A value of the share of Al replaced by Ga is looked for at which the density of Al4TeSeS2 (Pm) lies within 0.09 g/cm³ of 3.47 g/cm³. The calculations are done in SevenNet with SevenNet-l3i5. It should be kept in mind that runs are possible at 0, 25, 62.5, 75 and 100 % and at no other settings.

The first run is made at 75 %, and a value of 3.91 g/cm³ is obtained. So far the value is too high. One run is not enough to show which way to go, so the calculation is repeated at 100 %, giving 4.22 g/cm³. The next setting is found with a straight line through the last two runs, which meets the target at about 40 %. At 25 %, the nearest setting available, a value of 3.27 g/cm³ is obtained. At 25 % and 75 %, one result is above the target and the other below it. A run at 62.5 %, between the two, gives 3.72 g/cm³. For the target of 3.47 g/cm³, the two neighbouring settings 25 % and 62.5 % bracket the value, but each misses it by more than the tolerance. The closest result is therefore taken: 3.27 g/cm³, obtained with 25 %. A linear estimate places the target at about 42 %.